Finding the biaxial strain in the (11-20) plane that gives In6Ni3Ag (P3m1) the right volume per atom

The aim here is to find the biaxial strain in the (11-20) plane at which the volume per atom of In6Ni3Ag (P3m1) reaches 18.32 Å³, within 0.04 Å³. Calculations with PET-MAD-S 1.6 in UPET provide the answer. Runs are available at -3.6, -2.4, -1.2 and 0 % and at no other settings.

Starting at 0 %, the calculation returns 18.59 Å³.

So far the result is too high. Physics offers a guide here: stretching a crystal usually gives it more volume. Following that hint, the next run uses −2.4 % and yields 18.09 Å³.

Fitting a straight line to the last two points puts the target near −1.3 %. At −1.2 %, the nearest setting available, the result is 18.34 Å³.

This result is close enough to the target of 18.32 Å³, and the search stops.